## Tuning the mean nearest-neighbour distance of ZnSiN2 (Pna2_1) by thickness of a film with (010) faces

This search looks for the thickness of a film with (010) faces that gives ZnSiN2 (Pna2_1) a mean nearest-neighbour distance of 1.7883 Å, within 0.0020 Å. All runs use PET-MAD-S 1.6 in UPET 0.3.1. The choice is limited to 6.3, 9.5, 12.6 and 15.8 Å. Runs at other settings are not possible.

First setting 6.3 Å. The value comes out as 1.7494 Å. An extreme setting was used for the first run. The value it gave was too low. The search can only move one way from there. 9.5 Å came next. It gave 1.7717 Å. The last step went the right way but not far enough. The next run is at 12.6 Å. It gives 1.7818 Å. The change was in the right direction. A further step to 15.8 Å gives 1.7880 Å. This is close enough. The search is complete after four runs.

Here are the runs, in the order in which they were done.

| thickness (Å) | mean nearest-neighbour distance (Å) |
|---|---|
| 6.3 | 1.7494 |
| 9.5 | 1.7717 |
| 12.6 | 1.7818 |
| 15.8 | 1.7880 |